# Which of the crystals of space group R3m meets a target mean nearest-neighbour distance

Which of 11 crystals of space group R3m has a mean nearest-neighbour distance of 2.52 Å, within 0.04 Å? The mean nearest-neighbour distance is calculated with PBEsol in Quantum ESPRESSO 7.5, one candidate at a time.

The table lists the known mean atomic mass of each candidate.

```
candidate   mean atomic mass (u)
GeSn4Te4Se                 113.7
AlSiP                       28.7
Rb2IBrO6                    47.4
InBAsP                      57.9
Al3Ga2AsP4                  41.9
Cu2PtRh                    106.3
Sc4GaN5                     32.0
Al2Ga2P3N                   37.5
BiSb                       165.4
BaTiNi2Sb2                  91.0
CuSbSeO                     70.1
```

In earlier results for crystals of space group R3m, those with a higher mean atomic mass mostly have a larger mean nearest-neighbour distance. The choice of candidate follows this trend.

The first run, on Al2Ga2P3N, yields 2.21 Å. The value falls short of the target, which points to a higher mean atomic mass. CuSbSeO, with 70.1 u, gives 2.26 Å. Too low, so the search moves to a higher mean atomic mass and takes Cu2PtRh (106.3 u), which yields 2.55 Å. This crystal fits the target, and no further candidates are needed.